An ionisation energy of 4.812 eV, to within 0.040 eV, is the aim of a search among 12 films that contain germanium. Candidates are calculated one at a time with r2SCAN in the unnamed plane-wave code. Structures relaxed previously with PBE were used for these calculations.

The band gap of each candidate is known from earlier calculations and is listed below.

| candidate | crystal structure | film | band gap (eV) |
|---|---|---|---|
| Ge2BiSbTe5(010) | Cm | 6.2 Å | 0.9 |
| Si2Ge5C3(11-20) | R3m | 6.9 Å | 0.3 |
| MgGeO3(001) | C2/m | 17.2 Å | 2.0 |
| Ge2Sn(11-20) | P-3m1 | 4.3 Å, H-capped | 1.8 |
| GeSn2Te2Se(11-20) | P3m1 | 8.7 Å | 0.9 |
| SiGe2Pb(100) | Pmn2_1 | 8.4 Å | 0.3 |
| Zn3GeO4(11-20) | R3m | 8.5 Å | 1.3 |
| Si2GeSn(11-20) | P3m1 | 8.2 Å, H-capped | 1.5 |
| Si4Ge2SnC3(11-20) | R3m | 3.5 Å | 0.7 |
| Si3GeSn2C4(11-20) | P3m1 | 3.4 Å | 1.1 |
| Si2GeC(100) | Pmn2_1 | 6.7 Å | 0.8 |
| Si3Ge3Sn2C2(010) | Cm | 3.8 Å | 1.0 |

Earlier results for films that contain germanium indicate that a larger band gap mostly comes with a higher ionisation energy, and the candidates are chosen with this in mind.

The first candidate is Si3GeSn2C4(11-20), for which an ionisation energy of 4.866 eV is obtained.

The result exceeds the target, and a candidate with a smaller band gap is therefore chosen, namely Si3Ge3Sn2C2(010) (1.0 eV). It yields 4.972 eV.

Against the rule of thumb, the result for Si3Ge3Sn2C2(010) lies further from the target, so other factors besides the band gap must play a role. The search continues. Since the target has been exceeded, Si2GeC(100) is chosen for its smaller band gap of 0.8 eV, and it gives 5.194 eV.

For Si2GeC(100), the value departs from the target against expectation. Evidently more than the band gap matters, and further candidates are calculated. As the value is too high, SiGe2Pb(100) is calculated next, its band gap being smaller at 0.3 eV. The result is 4.761 eV.

The value lies below the target. The next candidate, Si4Ge2SnC3(11-20), has a larger band gap (0.7 eV) and yields 4.818 eV.

With this result, the search is concluded. This crystal meets the target.